### Determination of the shear strain between [110] and [001] giving a set minimum direct gap for SrTiO3 (I4/mcm)

For SrTiO3 (I4/mcm), which shear strain between [110] and [001] gives a minimum direct gap of 1.956 eV within 0.004 eV? Calculations with PBEsol in GPAW decide. The admissible settings are 0, +1.5, +3 and +4.5 %, and no others.

Starting at 0 %: 1.966 eV. Since the first run already sat at an end of the range and came out too high, every remaining candidate lies on one side of it. Next: +3 %. Result: 1.927 eV.

Target bracketed by 0 % and +3 %. Next: +1.5 %, giving 1.953 eV. The result lies within the tolerance around the target 1.956 eV. The search stops after three runs. Interpolating between the runs gives about +1.15 % for exactly 1.956 eV.